This search aims to find which of 13 crystals that contain tin reaches a band gap of 1.317 eV, to within 0.100 eV. The calculations use HSEsol in VASP 6.6.1, one crystal after another. The structures themselves were not optimized in this step but had already been relaxed with PBE. The following table gives the known mean atomic mass for every candidate.

```
candidate	mean atomic mass (u)
GeSnC2 (R3m)	53.8
MgSnO3 (R32)	38.2
SrSnO3 (I4/mcm)	50.9
Na2SnI3Br3 (Fmm2)	87.2
Sn2TeSe (R-3m)	111.0
Ge5SnN8 (Pm)	42.4
HfSi2SnO8 (Cmm2)	40.1
SnTe (rock salt)	123.2
WSnO5 (Pmn2_1)	54.6
HfZn2SnN4 (Pc)	60.5
SnO2 (P4_2/mnm)	50.2
TiSnPb2O6 (P4mm)	67.7
SnC (zinc blende)	65.4
```

Earlier results for crystals that contain tin offer a useful guide: among them, a higher mean atomic mass mostly goes with a smaller band gap. That pattern shapes the choice of which candidate to try.

The calculation begins with Sn2TeSe and returns 0.000 eV.

That is too low, so the next candidate should have a lower mean atomic mass: Na2SnI3Br3, with 87.2 u. It gives 1.355 eV.

This result is close enough to the target of 1.317 eV, which makes this crystal the one sought.